Using PBE in GPAW, we calculate the maximum zone-centre phonon frequency without LO shift of 11 crystals that contain tantalum one by one until we find a maximum zone-centre phonon frequency without LO shift of 241.0 cm⁻¹ within 20.0 cm⁻¹. The mean nearest-neighbour distance of every candidate is already known from previous calculations. The values are collected here:

```
candidate,structure,mean nearest-neighbour distance (Å)
TaGa,Cmmm,2.7794
TaSi,Cmmm,2.6001
TaFePb2O6,Fm-3m,2.1763
TaPbSe2,P-6m2,2.7276
Ta2SiGe,Pmmm,2.6281
TaMo2,I4/mmm,2.7559
Ta2VC3,P-3m1,2.1787
Ta2Cu,P4/mmm,2.6063
CsNaTa2O6,P4/mmm,2.1770
TaB2,P6/mmm,2.0065
Ta2N,CdI2 type,2.1805
```

For crystals that contain tantalum, earlier results suggest a simple rule: a larger mean nearest-neighbour distance usually means a lower maximum zone-centre phonon frequency without LO shift. We let this rule steer the search.

Starting with Ta2SiGe, we find a maximum zone-centre phonon frequency without LO shift of 346.1 cm⁻¹. The value exceeds the target. Next is TaGa, with a larger mean nearest-neighbour distance, namely 2.7794 Å. The calculation gives 227.7 cm⁻¹. We have found the crystal we were looking for, after two runs.